Goal for Al2CO (P-6m2): find the pressure that gives a maximum zone-centre phonon frequency without LO shift of 763 cm⁻¹, to within 2 cm⁻¹. Runs are done in Quantum ESPRESSO 7.5 at the PBEsol level. Calculations are limited to 0, 3, 6 and 9 GPa.

Run 1, at 0 GPa, yields 750 cm⁻¹. First run used the outermost setting, and the value was too low. That leaves settings on one side only. Next: 3 GPa, which gives 764 cm⁻¹. This meets the target of 763 cm⁻¹. Search ends. An interpolated estimate for exactly 763 cm⁻¹ is about 2.79 GPa.